To find the biaxial strain in the (001) plane for which the volume per atom of CdSnO3 (C2/m) is 14.353 Å³ (within 0.020 Å³), I ran a series of MACE-MPA-0 calculations in MACE. Only -3.6, -2.4, -1.2 and 0 % can be used as settings.

A first run at 0 % results in 14.484 Å³. I found the value to be too high. As stretching a crystal usually gives it more volume, the next setting to try was −2.4 %, and it gave 14.202 Å³. A straight line through the last two runs reaches the target at about −1.1 %. The nearest available setting is −1.2 %, which gives 14.342 Å³. This is within the tolerance of the target, so I stopped the search here.